# Adjusting the minimum direct gap of ZnSe (zinc blende) by thickness of a film with (110) faces

At which thickness of a film with (110) faces does ZnSe (zinc blende) attain a minimum direct gap of 1.929 eV, within a tolerance of 0.030 eV? Calculations with PBEsol+D3(BJ) in GPAW are used to answer this. Prior to these calculations, all structures were relaxed with PBE. The set of admissible settings is restricted to 6.1, 10.1, 14.2 and 18.3 Å.

Starting at 10.1 Å, the value obtained is 1.695 eV. The value falls short of the target, but one run alone does not indicate the direction of change. A second calculation at 14.2 Å gives 1.533 eV. The direction of the last step was wrong. A run at 6.1 Å, on the opposite side, yields 1.934 eV. The deviation from 1.929 eV is within the tolerance. The search is therefore complete after three runs.